Solution: choosing among crystals that contain fluorine by electronic permittivity

Problem: which of 14 crystals that contain fluorine has an electronic permittivity of 4.5, to within 0.1? We calculate the electronic permittivity with PBE in VASP 6.6.1, one candidate at a time. The table below lists the band gap for each candidate, taken from earlier calculations.

| candidate | band gap (eV) |
|---|---|
| KF (rock salt) | 5.945 |
| CsKGaAgF6 (F-43m) | 2.432 |
| Ca2NF (P-3m1) | 1.623 |
| NaBiF4 (R-3m) | 4.471 |
| Sr3CdF8 (Pm-3m) | 4.741 |
| BaIF (P4/nmm) | 4.033 |
| RbKCd2F6 (Fm-3m) | 3.097 |
| PbIF (P4/nmm) | 2.290 |
| KYF4 (R-3m) | 7.112 |
| InF3 (ReO3 type) | 3.579 |
| YHF2 (P4/mmm) | 4.051 |
| LiCdF3 (cubic perovskite) | 2.574 |
| NaBe2BO3F2 (R32) | 5.642 |
| Rb2ZrF6 (P-3m1) | 6.863 |

For crystals that contain fluorine, earlier results suggest a simple rule: a larger band gap usually means a lower electronic permittivity. We let this rule steer the search. Starting with RbKCd2F6, we find an electronic permittivity of 2.3. As the value falls short of the target, the next candidate is chosen with a smaller band gap. This is Ca2NF (1.623 eV), which yields 4.5. We have found the crystal we were looking for, after two runs.